# Selecting from crystals of space group C2/m a crystal of given mean nearest-neighbour distance

Calculations with VASP, using r2SCAN+D3(BJ), are performed candidate by candidate in order to find which of 12 crystals of space group C2/m has a mean nearest-neighbour distance of 2.85 Å, within 0.01 Å.

The table below gives the mean atomic mass of each candidate, which is known in advance.

```
candidate    mean atomic mass (u)
Bi4Te3S3                    131.5
Ga6Te7Se2                    98.0
NbSnTe4                     120.3
TeCl                         81.5
ZrSeS                        67.4
Hf2TiSe6                     97.6
ZrSn3Se2S6                   66.5
BiSe2                       122.3
ZrSn3S8                      58.7
Hg3Bi2S2Cl8                  91.2
AlB3P4                       22.9
GaSbTeSe2                    95.4
```

Among crystals of space group C2/m, a higher mean atomic mass has generally gone together with a larger mean nearest-neighbour distance in earlier results. The search makes use of this.

1. First in line is AlB3P4, with a calculated mean nearest-neighbour distance of 1.92 Å.
2. The next candidate, Bi4Te3S3, has a higher mean atomic mass, namely 131.5 u, since the last result was too low. Its value is 2.85 Å.

The result agrees with the target of 2.85 Å to within the tolerance, so this crystal is the one required.